The task is to find which of 13 crystals of space group P3m1 that contain lead has a formation energy of 0.283 eV/atom, within 0.050 eV/atom. The formation energy is calculated for one candidate at a time with PET-OMat-S in UPET 0.3.1.

For each candidate, the mean nearest-neighbour distance from earlier calculations is given in the following table.

```json
[
  {"candidate": "NbSnPbC", "mean nearest-neighbour distance (Å)": 2.321},
  {"candidate": "TaSnPbC", "mean nearest-neighbour distance (Å)": 2.328},
  {"candidate": "ZnPbTe2", "mean nearest-neighbour distance (Å)": 2.825},
  {"candidate": "VSnPbC", "mean nearest-neighbour distance (Å)": 2.254},
  {"candidate": "CdPbTe2", "mean nearest-neighbour distance (Å)": 2.946},
  {"candidate": "FePb2TeSe2", "mean nearest-neighbour distance (Å)": 2.908},
  {"candidate": "MoSnPbC", "mean nearest-neighbour distance (Å)": 2.263},
  {"candidate": "Pb2TeSe", "mean nearest-neighbour distance (Å)": 3.026},
  {"candidate": "TiSnPbC", "mean nearest-neighbour distance (Å)": 2.281},
  {"candidate": "MgPb2Se2S", "mean nearest-neighbour distance (Å)": 2.890},
  {"candidate": "Ge2SnPb", "mean nearest-neighbour distance (Å)": 2.726},
  {"candidate": "CdPbSe2", "mean nearest-neighbour distance (Å)": 2.764},
  {"candidate": "Cd2Pb2Te3Se", "mean nearest-neighbour distance (Å)": 2.926}
]
```

Earlier results for crystals of space group P3m1 that contain lead show that those with a larger mean nearest-neighbour distance mostly have a lower formation energy. This guides the choice of candidates. The first candidate is MoSnPbC, with a calculated formation energy of 0.884 eV/atom. The result is too high. The next candidate therefore has a larger mean nearest-neighbour distance: CdPbSe2, at 2.764 Å, which gives -0.488 eV/atom. Since the value falls short of the target, the search moves to a smaller mean nearest-neighbour distance and takes TaSnPbC (2.328 Å). Its result is 0.706 eV/atom. Since the value exceeds the target, the search moves to a larger mean nearest-neighbour distance and takes Ge2SnPb (2.726 Å). Its result is 0.150 eV/atom. The search ends without a match. Given the results so far and the rule that guided the search, the wanted crystal should have a mean nearest-neighbour distance between 2.328 Å and 2.726 Å, yet none of the untried candidates falls in that interval. The closest result was that of Ge2SnPb, at 0.150 eV/atom.